This search looks for the pressure giving Al4C3 (R-3m) a maximum zone-centre phonon frequency without LO shift of 901.40 cm⁻¹, with a tolerance of 2.00 cm⁻¹. Each run is a PBEsol calculation in VASP. Worth bearing in mind that runs are limited to 0, 2, 4 and 8 GPa.

First run at 0 GPa: 856.63 cm⁻¹.

Value too low on the first run, at the limit of the range. With only one side left to try, 4 GPa is the obvious next step. It returns 880.63 cm⁻¹.

Drawing a straight line through the last two points puts the target near 7.5 GPa. We run the nearest available setting, 8 GPa, and get 902.28 cm⁻¹.

This meets the target of 901.40 cm⁻¹ to within the tolerance, and the search ends.